A search over biaxial strain in the (001) plane for a given volume per atom in MgZn2O3 (Cmc2_1)

At what biaxial strain in the (001) plane does the volume per atom of MgZn2O3 (Cmc2_1) come to 11.90 Å³, within 0.04 Å³? Calculations with PBE in VASP will settle this. It is worth stating the constraint explicitly: the only settings available for runs are -3, -1.5, 0, +1.5 and +3 %.

Starting at 0 %, we find 12.32 Å³.

The value so far is too high. Since stretching a crystal usually gives it more volume, the next setting should lie on the side this indicates, and so we take -3 %, which gives 11.91 Å³.

The result is close enough to the target of 11.90 Å³, and no further runs are needed.